At which biaxial strain in the (001) plane does the band gap of TaNbO5 (P2_1/m) reach 3.529 eV, within 0.020 eV? We answer this with HSE06@PBE calculations in GPAW. All structures had first been relaxed with a separate method, PBE. Only the settings -1.5, 0, +1.5 and +3 % are available for runs.

At +3 %, the first result is 3.409 eV.

The first result, taken at an end of the range, was too low. That leaves settings on one side only, so we go on with 0 %, which yields 3.745 eV.

Draw a straight line through the last two results: it hits the target near +1.9 %. The nearest setting we can use is +1.5 %, and it gives 3.535 eV.

The result is within the tolerance, so no more runs are needed. The search took three runs.